The question is at which biaxial strain in the (0001) plane the strain normal to the plane of Pt6Si2Ge (P-62m) reaches 1.8 %, within 0.3 %. Calculations with PBE in GPAW answer it. Runs can be carried out at -2, -1, +1 and +2 % and at no other settings.

The search starts at -2 %. The result is 3.4 %. The current value is too high. From physics, a crystal that is stretched in a plane usually gets thinner across it. The search therefore moves to -1 %. This run gives 1.7 %. The target of 1.8 % is met at -1 %, with 1.7 %. If we interpolate between the runs, exactly 1.8 % corresponds to about -1.06 %.